Adjustment of biaxial strain in the (001) plane to reach a set minimum direct gap for PbSe (rock salt)

Calculations with r2SCAN in GPAW 26.7.0 were used to find at which biaxial strain in the (001) plane the minimum direct gap of PbSe (rock salt) came to 0.46 eV, within 0.01 eV. Calculations could be carried out only at -2, -1, 0, +1 and +2 %.

A first calculation at 0 % yielded 0.61 eV. The result exceeded the target, but one run alone did not indicate the direction. A second run at −1 % gave 0.54 eV. From the last two runs, a linear estimate placed the target at roughly −2.1 %. The nearest setting available was −2 %, which gave 0.46 eV. With this value inside the tolerance, the search was complete after three runs.